The task is to find the pressure at which Al3Ga4As6P (R3m) has a density of 4.44 g/cm³. A deviation of 0.02 g/cm³ is allowed. Each run uses CHGNet 0.3.0 in the chgnet package. The calculations can be done only at 0, 1.5, 3 and 6 GPa.

The first setting tried is 0 GPa. It yields 4.30 g/cm³. The result so far is too low. We know that pressure raises the density. So the next run uses 1.5 GPa. It gives 4.44 g/cm³. The tolerance is met. The search took two runs in total.